The task is to find which of 15 crystals that contain cadmium has a minimum direct gap of 4.51 eV, within 0.07 eV. The minimum direct gap is calculated with PBE in FLEUR MaX-R8.1, one candidate at a time.

The mean atomic mass is already known for all candidates. It is listed in the following table.

| candidate | mean atomic mass (u) |
|---|---|
| MgCdS2 (P3m1) | 50.2 |
| KCdF3 (cubic perovskite) | 41.7 |
| Be2Cd3S5 (R3m) | 51.6 |
| CdZnS2 (R3m) | 60.5 |
| CdPbTeSe (P3m1) | 131.5 |
| Ga2CdSe4 (I-4) | 81.1 |
| HfCdSb2 (P3m1) | 133.6 |
| Zn2Cd2TeSe3 (Pmm2) | 90.0 |
| CaCd2As2 (P-3m1) | 82.9 |
| Zn2CdHgS4 (P3m1) | 71.5 |
| Zn2CdS3 (Imm2) | 56.6 |
| Cd2Pb3Se2S3 (R3m) | 110.1 |
| CdPb3Se4 (R-3m) | 131.2 |
| MgZnCdTe3 (P3m1) | 97.5 |
| Cd3Te2Se (P6_3mc) | 111.9 |

The choice is guided by what earlier results show for crystals that contain cadmium: a higher mean atomic mass usually comes with a smaller minimum direct gap.

For MgCdS2, the first candidate, the calculation gives a minimum direct gap of 1.92 eV. The value falls short, so we pick KCdF3, whose mean atomic mass is lower at 41.7 u. It yields 4.53 eV. This crystal satisfies the search, which ends here after two runs.